### Crystals that contain carbon: search by shear modulus

Among 13 crystals that contain carbon, one with a shear modulus of 57.1 GPa (tolerance 6.0 GPa) is wanted. Candidates are calculated singly with PET-MAD-S 1.6 in UPET 0.3.1.

Known values of formation energy from earlier calculations are collected here for all candidates.

| candidate | structure | formation energy (eV/atom) |
|---|---|---|
| TaV2CN2 | P3m1 | −1.0143 |
| HfSnC2 | Cm | 0.1258 |
| Zr3GeSnC3 | R3m | 0.0708 |
| Ti2Ta3V2C7 | R-3m | −0.7921 |
| Ti4C3N | Pm-3m | −1.3107 |
| Ga5In3C6 | Pm | 0.6696 |
| TaNbC2 | Fd-3m | −0.7213 |
| Nb2V2CN3 | Cm | −1.0527 |
| Zr3HfC2N2 | Cmmm | −1.5730 |
| Si5Ge5Sn2C2 | R3m | 0.3447 |
| Hf2TaNbC4 | Imma | −0.9340 |
| ZnCN2 | R-3m | −0.1671 |
| Nb2V2CN3 | Cmmm | −1.0339 |

The choice of candidate follows a trend seen in earlier results for crystals that contain carbon: a higher formation energy mostly comes with a lower shear modulus.

The first candidate is Hf2TaNbC4, with a shear modulus of 167.5 GPa. Too high. The next candidate, Si5Ge5Sn2C2, has a higher formation energy of 0.3447 eV/atom and gives 47.7 GPa. The last two results, on a straight line, reach the target at a formation energy of about 0.2444 eV/atom. We take HfSnC2 (0.1258 eV/atom), the nearest remaining, and get 56.7 GPa. This crystal meets the target of 57.1 GPa within tolerance, so the search stops.